At what pressure does the mean nearest-neighbour distance of KLaZrNbO6 (F-43m) reach 2.159 Å, within 0.002 Å? This is determined by calculations with PBEsol in Quantum ESPRESSO 7.5. The available settings are limited to 0, 2.5, 5 and 10 GPa, and no runs can be made at other values.

Starting at 0 GPa, the result is 2.176 Å. It is known that pressure usually brings the atoms closer together. With the current value too high, this points to 5 GPa as the next setting, which gives 2.158 Å. This value meets the tolerance, and no further runs are needed.